### Matching a required Young's modulus within crystals that contain titanium

Target: Young's modulus of 204.5 GPa (tolerance 10.0 GPa). Candidates: 8 crystals that contain titanium. Method: PET-MAD-S 1.6, UPET 0.3.1, one candidate per run. For each candidate, the formation energy from earlier calculations is listed below.

| candidate | formation energy (eV/atom) |
|---|---|
| Ti3Cu2W (P4/mmm) | −0.04 |
| Ti4Al5Ag (P4/mmm) | −0.38 |
| HfTi2VN4 (Pmm2) | −1.73 |
| Zr2TiNbN4 (P-6m2) | −1.77 |
| Ti6WMoC2N2 (C2) | −0.97 |
| TiP (rock salt) | −1.22 |
| TiSi2Ge3N8 (Pm) | −0.76 |
| TiPt3Si3Ge (Pm) | −0.56 |

Among crystals that contain titanium, a higher formation energy has mostly gone with a lower Young's modulus in earlier results, and the search uses this. First calculated: HfTi2VN4, with a Young's modulus of 446.2 GPa. This is too high, so a crystal with a higher formation energy is next: TiPt3Si3Ge, with −0.56 eV/atom. It gives 150.8 GPa. Fitting a straight line to the last two points gives a formation energy of about −0.77 eV/atom. TiSi2Ge3N8, at −0.76 eV/atom, is the nearest match left. It yields 199.8 GPa. The crystal sought has been found, after three runs.